# Adjusting the mean nearest-neighbour distance of MgZnO2 (P3m1) by varying the biaxial strain in the (0001) plane

At which biaxial strain in the (0001) plane does the mean nearest-neighbour distance of MgZnO2 (P3m1) reach 1.9650 Å, within 0.0010 Å? This is answered by calculations with LDA in CP2K. We can perform runs at -1.5, -0.75, 0, +0.75 and +1.5 %, but at no other settings.

Starting at 0 %, the result is 1.9590 Å.

So far the result is too low. It is known that stretching a crystal usually moves its atoms apart. The search therefore continues with +0.75 %, and the calculation returns 1.9650 Å. The deviation from the target is now within the tolerance. The search therefore ends after two runs.